We look for the biaxial strain in the plane normal to [111] at which ZnS (zinc blende) has a shortest interatomic distance of 2.285 Å, within 0.005 Å, and run LDA calculations in the unnamed plane-wave code to find it. The workflow accepts only -2.08, 0, +1.67 and +2.08 % as settings, so the answer has to come from this list.

At 0 %, the first calculation yields 2.293 Å.

So far the result is too high. We know that stretching a crystal usually moves its atoms apart, so the next run uses -2.08 % and gives 2.270 Å.

We find no setting that hits 2.285 Å. The results for -2.08 % and 0 % sit on either side of it, both outside the tolerance. Of the two, 0 % is closer, with 2.293 Å. A straight line through both results crosses 2.285 Å near -0.72 %.